For ZrHfMo4 (F-43m), the pressure is varied until the maximum zone-centre phonon frequency without LO shift comes to 256.8 cm⁻¹, within 6.0 cm⁻¹. The calculations use MACE-MPA-0 in MACE 0.3.16. The choice of setting is restricted to 0, 5, 10 and 15 GPa.

The search begins at 0 GPa, which gives 211.8 cm⁻¹. Too low at the extreme setting, so the next run moves inward. At 5 GPa the result is 239.8 cm⁻¹. The last two results, joined by a straight line, reach the target at about 8.0 GPa. At 10 GPa, the nearest available setting, the result is 267.9 cm⁻¹. Between the neighbouring settings 5 GPa and 10 GPa the result passes through 256.8 cm⁻¹, yet neither is within tolerance. The nearer of the two is 10 GPa, giving 267.9 cm⁻¹. The linear estimate for the target is about 8.0 GPa.